The aim is to find the biaxial strain in the (0001) plane at which Al4Se3S (P3m1) reaches a volume per atom of 24.306 Å³, to within 0.040 Å³. We use PBE+D3(BJ) calculations, run in GPAW. The settings we can compute are limited to 0, +0.8, +1.6 and +2.4 %.

The starting point is +2.4 %, with a result of 24.559 Å³.

So far the result is too high. We know that stretching a crystal usually gives it more volume, and that points the search toward +0.8 %. The run with +0.8 % gave 24.017 Å³.

From a straight line through the two latest points, the target should lie near +1.65 %. At +1.6 %, the nearest available setting, we get 24.292 Å³.

This is close enough to the target of 24.306 Å³, and the search ends after three runs.